Among 13 point defects in crystals that contain antimony, a crystal with a defect formation energy of 0.5 eV, within 0.1 eV, is sought. The candidates are calculated individually with MACE-MPA-0+D3(BJ) in MACE 0.3.16.

Values of the maximum shift of a host atom, known from earlier calculations, are listed for all candidates below.

| candidate | crystal structure | defect | max. shift of a host atom (Å) |
|---|---|---|---|
| Bi2Sb2Te3Se3 | C2/m | Bi-on-Sb antisite, cell of 30 atoms | 0.110 |
| Al2In2Sb3As | Pm | Al vacancy (site 1 of 4), cell of 31 atoms | 0.392 |
| Cd2Sb2O7 | Fd-3m | Sb vacancy, cell of 43 atoms | 0.177 |
| NaCdSb | Pnma | Cd-on-Na antisite, cell of 24 atoms | 0.121 |
| TaSbO5 | Amm2 | Li interstitial, cell of 29 atoms | 0.154 |
| AlGa2SbP2 | Imm2 | P interstitial, −2.25% biaxial strain in the (001) plane, cell of 31 atoms | 1.165 |
| BiSbTeSe2 | R3m | Te vacancy, cell of 34 atoms | 0.255 |
| Ga3In3Sb2As4 | Cm | Ga-on-As antisite (site 4 of 4), cell of 24 atoms | 0.095 |
| Ga4In4SbAs7 | Amm2 | As vacancy (site 3 of 5), cell of 31 atoms | 0.659 |
| BiSbTe2S | Cm | Sb vacancy (3-fold site), cell of 29 atoms | 0.768 |
| Sb4Te5Se | Cm | H interstitial, cell of 31 atoms | 0.241 |
| Bi2Sb2Te3S3 | R3m | Te-on-Sb antisite (site 1 of 2), cell of 30 atoms | 0.073 |
| Sb2Te2O | C2/m | Sb-on-Te antisite (site 2 of 2), cell of 30 atoms | 0.128 |

The selection is guided by a trend seen in earlier results for point defects in crystals that contain antimony: those with a larger maximum shift of a host atom tend to have a higher defect formation energy.

1. The first candidate is the Te vacancy in BiSbTeSe2, with a defect formation energy of 1.6 eV.
2. The value lies above the target. Moving to a smaller maximum shift of a host atom, the next choice is the Li interstitial in TaSbO5 (maximum shift of a host atom: 0.154 Å), with the result -2.7 eV.
3. From the last two results, a straight line indicates a maximum shift of a host atom of roughly 0.229 Å. The H interstitial in Sb4Te5Se, whose maximum shift of a host atom of 0.241 Å is nearest among those left, gives 0.5 eV.

This is the crystal that was sought, and the search ends here.